Using GPAW and RPBE, we look for the strain along a shortest lattice vector under uniaxial stress at which the calculated band gap of HfS2 (single layer) equals 1.464 eV, allowing a deviation of 0.004 eV. The set of possible settings is fixed: runs can be made at -2, -1, 0, +1 and +2 %, but not at any other value.

At 0 %, where we start, the calculation gives 1.442 eV. The result falls short of the target. To find out which way to move, we need a second run, at −2 %, and this one gives 1.256 eV. The direction was wrong, so we move to the other side, to +2 %. The result is 1.465 eV. Since the value now falls within the tolerance, no further runs are needed, and the search finishes after three runs. An interpolation between the runs places the exact value of 1.464 eV at about +1.91 %.